The search covers 8 crystals of three elements, with a target band gap of 0.995 eV and a tolerance of 0.060 eV. The band gap of one candidate at a time is calculated with G0W0@PBEsol in VASP 6.6.1. Structural relaxation preceded these calculations and was carried out with PBEsol.

The table below gives the known mean atomic mass of each candidate.

```
candidate        mean atomic mass (u)
TlBiS2 (R-3m)                  119.37
GaAgSe2 (I-42d)                 83.88
ScAlN2 (R-3m)                   24.99
GaBP2 (P3m1)                    35.62
BaGeO3 (Amm2)                   51.59
LiGaO2 (P4/mmm)                 27.17
AlGa3P4 (P-4m2)                 45.01
Ga2AsP (R3m)                    61.34
```

As a guide, earlier data on crystals of three elements show that the band gap is mostly smaller for those whose mean atomic mass is higher.

1. For TlBiS2, the first candidate, the band gap comes out as 0.527 eV.
2. Too low. Moving to a lower mean atomic mass, the next candidate is GaAgSe2 (83.88 u), with a result of 0.978 eV.

This matches the target within the tolerance, so this crystal is the one sought.